## The density of LiZnN (half-Heusler) as a function of pressure

The question considered here is the pressure at which LiZnN (half-Heusler) attains a density of 5.46 g/cm³, with a tolerance of 0.03 g/cm³. Calculations with LDA, carried out in VASP 6.6.1, are used to answer it. Calculations are available only at 0, 5, 10 and 15 GPa.

A first calculation at 0 GPa yields 5.18 g/cm³. So far the result is too low. It is known that pressure raises the density. The search therefore moves to 10 GPa, and the result there is 5.51 g/cm³. The results at 0 GPa and 10 GPa lie on either side of the target. A run at 5 GPa, which falls between them, gives 5.36 g/cm³. Although 5.46 g/cm³ lies between the results for 5 GPa and 10 GPa, which are adjacent among the available settings, both results lie outside the tolerance. The best available setting is therefore 10 GPa, with 5.51 g/cm³. Linear interpolation between the two gives approximately 8.3 GPa as the point where the target would be met.